**A search over the biaxial strain in the (0001) plane for a wanted minimum direct gap of Na2BiSbO6 (R3)**

Target: a minimum direct gap of 2.259 eV for Na2BiSbO6 (R3), within 0.010 eV, reached by adjusting the biaxial strain in the (0001) plane. Method: r2SCAN, in VASP 6.6.1. Calculations are available only at the following settings: -1, -0.5, 0, +0.5 and +1 %.

The first run, at +0.5 %, gives 2.191 eV. This is too low. One run does not show which way to move, so a second run is made at +1 %. It gives 2.119 eV.

A straight line through the last two runs reaches the target at about +0.03 %. The nearest available setting is 0 %, which gives 2.259 eV. With this the target of 2.259 eV is met within the tolerance, and the search is complete.

Each run mentioned above appears once in the table below, in the order of execution.

<table>
<tr><th>strain (%)</th><th>minimum direct gap (eV)</th></tr>
<tr><td>0.5</td><td>2.191</td></tr>
<tr><td>1</td><td>2.119</td></tr>
<tr><td>0</td><td>2.259</td></tr>
</table>